Target: volume per atom of 11.064 Å³ for Ca2LiRuO6 (I4/m), within 0.006 Å³. Setting to vary: strain along [110] under uniaxial stress. Calculations with r2SCAN in the unnamed plane-wave code. We can compute at -0.8, 0, +0.8 and +1.6 % and at no other settings.

Run 1, at 0 %, gives 10.984 Å³.

+1.6 % is next, because stretching a crystal usually gives it more volume and the value so far is too low. It gives 11.062 Å³. This meets the target of 11.064 Å³. Done after two runs.